We search among 9 crystals that contain arsenic for one with a maximum zone-centre phonon frequency without LO shift of 333.1 cm⁻¹ within 20.0 cm⁻¹, computing one candidate at a time with PBEsol in VASP. The following table gives the mean nearest-neighbour distance of the candidates, as obtained in earlier calculations.

| candidate | mean nearest-neighbour distance (Å) |
|---|---|
| InBSbAs (P3m1) | 2.29 |
| AlIn2As2P (I-4m2) | 2.51 |
| RbGe2AsBr2 (P-6m2) | 2.96 |
| YAsO4 (I4_1/a) | 1.82 |
| CaMg2AsN (P4/mmm) | 2.34 |
| In6SbAs5 (P3m1) | 2.65 |
| Al3Ga3AsP5 (P3m1) | 2.37 |
| InB2AsP2 (I-4m2) | 2.11 |
| CsCd4AsN2 (P4/mmm) | 2.55 |

Among crystals that contain arsenic, a larger mean nearest-neighbour distance has mostly gone together with a lower maximum zone-centre phonon frequency without LO shift in earlier results, and the search makes use of this. The search opens with RbGe2AsBr2. Its maximum zone-centre phonon frequency without LO shift is 203.5 cm⁻¹. Too low. Next comes In6SbAs5, with a smaller mean nearest-neighbour distance of 2.65 Å. We obtain 222.1 cm⁻¹. This is too low, so we take a crystal with a smaller mean nearest-neighbour distance next: CsCd4AsN2, whose mean nearest-neighbour distance is 2.55 Å. It gives 322.9 cm⁻¹. The value meets the target of 333.1 cm⁻¹ within the tolerance, so this crystal is the one we want.